# A screen of crystals that contain ruthenium by mean nearest-neighbour distance

The question is which of 12 crystals that contain ruthenium has a mean nearest-neighbour distance of 2.113 Å, within 0.030 Å. The mean nearest-neighbour distance is calculated with PET-OMat-S in UPET 0.3.1, one candidate at a time. The table gives the known mean atomic mass of every candidate.

| candidate | mean atomic mass (u) |
|---|---|
| Ru4SiGe (P-6) | 84.2 |
| Sc5RuN6 (P-3m1) | 34.2 |
| SrFeRu2O6 (Fm-3m) | 44.2 |
| YRu3Si2 (P6/mmm) | 74.7 |
| Al4CoRu (R-3m) | 44.7 |
| Y4MgScRu2 (R-3m) | 78.4 |
| TaV4RuO12 (Cmmm) | 37.7 |
| TiNbAl2Ru (I4mm) | 59.2 |
| Ti2TaRu3Ge3 (Amm2) | 88.6 |
| Cr3RuAs4 (P2/m) | 69.6 |
| RuRe3 (P2_1/m) | 164.9 |
| AlRuBi2O6 (Pmm2) | 64.2 |

Within crystals that contain ruthenium, those with a higher mean atomic mass have mostly shown a larger mean nearest-neighbour distance in earlier results, and the selection follows this rule. For RuRe3, the first candidate, the result is 2.705 Å. A value that is too high calls for a lower mean atomic mass, so Ti2TaRu3Ge3, whose mean atomic mass is 88.6 u, is calculated next, giving 2.549 Å. The value is too high, which points to a lower mean atomic mass. The next candidate, TaV4RuO12 at 37.7 u, gives 1.952 Å. The last two results, taken along a straight line, suggest a mean atomic mass of roughly 51.4 u. Among the candidates left, Al4CoRu with 44.7 u is the closest match and gives 2.462 Å. The next candidate, SrFeRu2O6, has a lower mean atomic mass of 44.2 u, chosen because the last result was too high. Its result is 2.124 Å. This crystal meets the target of 2.113 Å, so the search ends after five runs.